Which of 8 crystals of space group P4mm that contain selenium has a maximum zone-centre phonon frequency without LO shift of 145 cm⁻¹, within 6 cm⁻¹? We compute the maximum zone-centre phonon frequency without LO shift one candidate at a time with PBEsol in GPAW 26.7.0.

From earlier calculations, the candidates have the following volumes per atom:

| candidate | volume per atom (Å³) |
|---|---|
| Na2Zn2SeC | 17.237 |
| Na2Au2TeSe | 22.869 |
| Pb2TeSe | 31.098 |
| NaLiCu2Se2 | 17.320 |
| Na2Ag2TeSe | 22.951 |
| K2Ag2TeSe | 27.031 |
| Li2Ag2TeSe | 19.708 |
| GeSnTeSe | 26.956 |

The choice is guided by earlier results for crystals of space group P4mm that contain selenium: where the volume per atom is larger, the maximum zone-centre phonon frequency without LO shift is mostly lower.

The search begins with Pb2TeSe, at 98 cm⁻¹.

Since the value is too low, we pick K2Ag2TeSe with its smaller volume per atom (27.031 Å³) and obtain 143 cm⁻¹.

That matches 145 cm⁻¹ within tolerance, and this crystal is the one looked for, found after two runs.